### Pressure as a control on the bulk modulus of LiZnP (half-Heusler)

For LiZnP (half-Heusler), the question is which pressure yields a bulk modulus of 108.56 GPa within 5.00 GPa. Calculations with PBEsol, carried out in Quantum ESPRESSO, provide the answer. No settings other than 0, 3, 6 and 12 GPa were considered in the runs.

We begin at 6 GPa, where the calculation yields 96.17 GPa. That falls short of the target. To learn which way the value moves, a second run is made at 12 GPa, yielding 119.28 GPa. Between the adjacent settings 6 GPa and 12 GPa, the results enclose the target of 108.56 GPa, but each lies outside the tolerance, so no setting qualifies. The closest result, 119.28 GPa, comes from 12 GPa. A linear estimate puts the crossing at about 9.2 GPa.